Here we search among crystals. There are 9 crystals of space group P-43m to choose from. We want a volume per atom of 34.373 Å³ (within 0.900 Å³). Each calculation uses VASP 6.6.1 with PBE and covers one candidate.

To guide the choice, we use the mean atomic mass. It is known for all candidates, as listed below.

| candidate | mean atomic mass (u) |
|---|---|
| Na3LiBr4 | 49.4 |
| Cd3HgSe4 | 106.7 |
| Ta3SiC4 | 77.4 |
| Mg3CdS4 | 39.2 |
| LiZnN | 28.8 |
| In7Cu4Sn | 98.1 |
| Be4SeS3 | 26.4 |
| GaIn3Sb4 | 112.7 |
| Li7AgO4 | 18.4 |

In earlier results for crystals of space group P-43m, mean atomic mass and volume per atom mostly rise together. So we pick candidates by their mean atomic mass.

We start with In7Cu4Sn. The result is 21.898 Å³.

Since the value is too low, a crystal with a higher mean atomic mass is chosen next. This is GaIn3Sb4, with 112.7 u, and it gives 34.849 Å³.

We have found the crystal we were looking for. The search is over.